### Progress on screening crystals that contain arsenic by band gap

The aim here is to find, among 8 crystals that contain arsenic, one with a band gap of 1.021 eV to within 0.010 eV. Each candidate gets its own vdW-DF3-opt1 calculation in Quantum ESPRESSO, one after the other. Earlier calculations already give the formation energy of each candidate, listed below.

```
candidate           formation energy (eV/atom)
BaMg2AsP (P3m1)                          -1.01
AlAs (zinc blende)                       -0.51
AlAs (rock salt)                         -0.25
AsTeI (P3m1)                             -0.29
Ag2AsPN4 (I-4)                            0.14
SrMg2AsP (P3m1)                          -1.03
CaMg2AsP (P3m1)                          -1.02
GaAlAs2 (I-42d)                          -0.40
```

In earlier results for crystals that contain arsenic, those with a higher formation energy have tended to show a smaller band gap, and we use that to choose the next candidate.

Our first calculation, for BaMg2AsP, gives 1.066 eV. The value is too high, so we went for AlAs (zinc blende), which has a higher formation energy of -0.51 eV/atom. It gives 1.443 eV. With AlAs (zinc blende), the value went the wrong way. So the formation energy is only part of the picture, and we continue. To bring the value down to the target, we chose a crystal with a higher formation energy, namely AlAs (rock salt) at -0.25 eV/atom. The result is 0.000 eV. A linear estimate from the last two results points to a formation energy near -0.43 eV/atom. The nearest remaining candidate is GaAlAs2 (-0.40 eV/atom), which gives 1.025 eV. The target of 1.021 eV is met by GaAlAs2, at 1.025 eV, and we stop there after four runs.